# Selecting among crystals that contain oxygen by density

The question to be answered is which of 10 crystals that contain oxygen has a density of 5.409 g/cm³, within 0.200 g/cm³. The density is calculated for one candidate at a time with RPBE in SIESTA. The search is guided by the mean atomic mass, which is known for each candidate and given in the table below.

| candidate | structure | mean atomic mass (u) |
|---|---|---|
| YScO3 | R3 | 36.4 |
| ZnP2O6 | C2/c | 24.8 |
| MgZn3GeO6 | R3m | 35.4 |
| ZnCdO2 | R-3m | 52.4 |
| TiWO4 | Pnc2 | 49.3 |
| BaTi2PbO6 | P4/mmm | 53.6 |
| BaSrZrHfO6 | P2/m | 59.1 |
| TiWO5 | Pmn2_1 | 44.5 |
| Sn2O | CdI2 type | 84.5 |
| SiO2 | P6_222 | 20.0 |

Earlier results for crystals that contain oxygen show a tendency for a higher mean atomic mass to go with a higher density, and this tendency guides the search.

For ZnCdO2, taken first, the density comes out as 7.221 g/cm³. A value above the target calls for a crystal with a lower mean atomic mass. The choice falls on YScO3 (36.4 u), which yields 4.254 g/cm³. If the last two results are joined by a straight line, the target corresponds to a mean atomic mass of roughly 42.6 u. Among those not yet calculated, TiWO5 (44.5 u) is nearest, and the result is 5.292 g/cm³. This crystal is therefore the one sought, and the search is ended.